Finding a crystal with a set surface energy among films with (10-10) faces

Here the question was which of 14 films with (10-10) faces reaches a surface energy of 0.47 J/m², to within 0.09 J/m². The candidates were done one after another with r2SCAN in VASP 6.6.1.

Earlier calculations give the mean nearest-neighbour distance for every candidate, listed here:

| candidate | crystal structure | film | mean nearest-neighbour distance (Å) |
|---|---|---|---|
| AlN(10-10) | wurtzite | 10.8 Å | 1.8343 |
| InAs(10-10) | wurtzite | 11.2 Å | 2.6105 |
| HfTiN2(10-10) | P-3m1 | 8.9 Å | 2.0589 |
| ZnSe(10-10) | wurtzite | 6.9 Å | 2.3755 |
| InN(10-10) | wurtzite | 6.2 Å | 2.0724 |
| AlGa5N6(10-10) | P31m | 4.8 Å | 1.8610 |
| MgTe(10-10) | NiAs type | 14.5 Å | 2.9293 |
| PdIr5(10-10) | P-3m1 | 4.7 Å | 2.5798 |
| MgZnO2(10-10) | R-3m | 5.2 Å | 1.9152 |
| ZrVN2(10-10) | R-3m | 3.6 Å | 1.9873 |
| Cs2ScCoBr6(10-10) | P-3m1 | 19.7 Å | 2.8692 |
| LiGaPb2O6(10-10) | P-31m | 14.0 Å | 1.9743 |
| NaLaTe2(10-10) | R-3m | 6.6 Å | 3.0579 |
| TiMoN2(10-10) | P-3m1 | 4.9 Å | 2.0373 |

For films with (10-10) faces, earlier results suggest a trend: the mean nearest-neighbour distance and the surface energy tend to move in opposite directions, so those with a larger mean nearest-neighbour distance mostly have a lower surface energy. This guides which one to pick.

The first candidate is Cs2ScCoBr6(10-10), and its surface energy comes out at 0.12 J/m². The value is too low. Going to a smaller mean nearest-neighbour distance leads to InAs(10-10) at 2.6105 Å, which gives 0.50 J/m². This is close enough to the target of 0.47 J/m², so the search ends here, after two runs.